We looked for the biaxial strain in the (001) plane at which YSe (rock salt) has a volume per atom of 21.7 Å³, to within 0.1 Å³, using PBEsol in GPAW. Calculations could be set up at -3, -2, -1 and 0 % and at no other settings.

At 0 %, the first calculation gave 23.0 Å³. Because stretching a crystal usually gives it more volume and the last result was too high, the next setting followed directly: -2 %. Its run gave 22.1 Å³. A straight line through the last two runs reached the target at about -2.9 %. The nearest available setting was -3 %, which gave 21.7 Å³. This was close enough to 21.7 Å³, which ended the search after three runs.

The runs described above are collected in the following table, in the order they were made.

| strain (%) | volume per atom (Å³) |
|---|---|
| 0 | 23.0 |
| -2 | 22.1 |
| -3 | 21.7 |